**Screening crystals of space group F-43m that contain tin for density of states near the Fermi level**

This section identifies which of 8 crystals of space group F-43m that contain tin has a density of states near the Fermi level of 0.344 states/eV per atom, within 0.020 states/eV per atom. The density of states near the Fermi level is calculated for one candidate at a time with PBE in GPAW.

Each candidate's mean nearest-neighbour distance has been determined in earlier calculations. The values are as follows.

| candidate | mean nearest-neighbour distance (Å) |
|---|---|
| Au2PdSn | 2.89 |
| Ni2PdSn | 2.65 |
| MgPt4Sn | 2.83 |
| SrTiSnPbSe6 | 2.76 |
| CuPdPtSn | 2.75 |
| MnCoNiSn | 2.61 |
| CoNi2Sn | 2.57 |
| MnAlPtSn | 2.83 |

The choice of candidates rests on a trend seen in earlier results for crystals of space group F-43m that contain tin, where a larger mean nearest-neighbour distance mostly comes with a lower density of states near the Fermi level. The first candidate is MnCoNiSn, with a density of states near the Fermi level of 0.852 states/eV per atom. As the result exceeds the target, the next candidate has a larger mean nearest-neighbour distance. This is SrTiSnPbSe6, at 2.76 Å, which gives 0.507 states/eV per atom. A result above the target calls for a crystal with a larger mean nearest-neighbour distance. The next candidate, MgPt4Sn (2.83 Å), gives 0.700 states/eV per atom. With MgPt4Sn, the result moves away from the target, which shows that the mean nearest-neighbour distance is not all that counts. The search is continued. As the result exceeds the target, the next candidate has a larger mean nearest-neighbour distance. This is Au2PdSn, at 2.89 Å, which gives 0.357 states/eV per atom. This crystal is therefore the one sought, and the search ends.